## Tuning the density of RhSi (P2_1/c) through the strain along [001] under uniaxial stress

At which strain along [001] under uniaxial stress does the density of RhSi (P2_1/c) reach 8.06 g/cm³, within 0.01 g/cm³? Calculations with PBE in GPAW should answer this. Only a fixed set of settings can be run here: -3.6, -2.4, -1.2 and 0 %.

The search begins at 0 %, with a result of 8.00 g/cm³. So far the result is too low. We know that stretching a crystal usually lowers its density. That points to -2.4 %, which gives 8.12 g/cm³. The linear estimate from the last two runs is about -1.2 %. The closest available setting is -1.2 %, and it gives 8.06 g/cm³. That is within the tolerance, so the search stops here.

For reference, the full set of runs in the order they were done:

| strain (%) | density (g/cm³) |
|---|---|
| 0 | 8.00 |
| -2.4 | 8.12 |
| -1.2 | 8.06 |